Here we look for a pressure that brings the lattice parameter a of Si2SnC (Pmm2) to 3.203 Å. The tolerance is 0.005 Å. The runs use PET-OMat-S in UPET 0.3.1. Pick from 0, 2.5, 5 and 10 GPa. Those are the only settings we can run.

Our first setting is 0 GPa. It gives 3.259 Å.

With the value too high, we look to what we know: pressure usually shortens the lattice parameters. This points to 5 GPa, which gives 3.206 Å.

This is close enough to the target of 3.203 Å, and we stop after two runs.